# Adjusting biaxial strain in the (100) plane to reach a chosen mean nearest-neighbour distance for Si4Ge2SnC3 (Imm2)

This search looks for the biaxial strain in the (100) plane giving Si4Ge2SnC3 (Imm2) a mean nearest-neighbour distance of 2.044 Å, with a tolerance of 0.001 Å. Each run is a rev-vdW-DF2 calculation in VASP. The set-up allows -1, -0.5, 0, +0.5 and +1 % only, so any answer has to come from one of these.

First run at 0 %: 2.038 Å. Because stretching a crystal usually moves its atoms apart, and the current value is too low, +0.5 % is the setting to try next. It gives 2.040 Å. A straight line through the last two runs reaches the target at about +1.50 %. The nearest setting available is +1 %, which gives 2.043 Å. That is near enough to 2.044 Å. Search finished after three runs.

Summary of the runs, in chronological order:

| strain (%) | mean nearest-neighbour distance (Å) |
|---|---|
| 0 | 2.038 |
| 0.5 | 2.040 |
| 1 | 2.043 |